This search targets a volume per atom of 24.16 Å³ (within 0.50 Å³) among 11 crystals of space group Pmmm. I calculate candidates one by one with LDA in the unnamed plane-wave code. I use the known mean atomic mass of the candidates, given below, to guide the search.

| candidate | mean atomic mass (u) |
|---|---|
| Mn2CoRu | 67 |
| Mn2FeCo | 56 |
| MnAlNiIr | 83 |
| FeCoNiPt | 92 |
| MnInNiRh | 83 |
| InAg3Se2 | 99 |
| BaCaTiRuO6 | 42 |
| InAu3Se2 | 144 |
| Co4Ni3Cu | 59 |
| Ti2SiGe | 49 |
| MnAlNiAu | 84 |

I guide the selection by a trend seen in earlier results for crystals of space group Pmmm: a higher mean atomic mass mostly comes with a larger volume per atom. BaCaTiRuO6 is calculated first and gives 11.55 Å³. Since the value is too low, the next candidate should have a higher mean atomic mass. I take InAg3Se2 (99 u), which yields 24.03 Å³. The value agrees with 24.16 Å³ within the tolerance, so this crystal is the answer to the search.